Out of 11 crystals of space group P2_13, which one has an elastic constant C44 of 119.1 GPa, within 5.0 GPa? We calculate elastic constant C44 one candidate at a time with PET-OMat-S in UPET. The table below collects the mean nearest-neighbour distance of the candidates, as found in earlier calculations.

| candidate | mean nearest-neighbour distance (Å) |
|---|---|
| BeAu | 2.490 |
| RuSi | 2.383 |
| AlPt | 2.624 |
| BaPtBi | 2.915 |
| AuSnSb | 2.797 |
| CoSi | 2.306 |
| OsSi | 2.372 |
| MnSi | 2.290 |
| RhSi | 2.499 |
| FeSi | 2.266 |
| PdSi | 2.586 |

Looking at earlier results for crystals of space group P2_13, we see that a larger mean nearest-neighbour distance usually comes with a lower elastic constant C44. That tells us where to look. Starting with AlPt, the result is 71.1 GPa. This is too low. A crystal with a smaller mean nearest-neighbour distance is next. This is RuSi, with a mean nearest-neighbour distance of 2.383 Å. It gives 123.3 GPa. This crystal fits, and the search ends after two runs.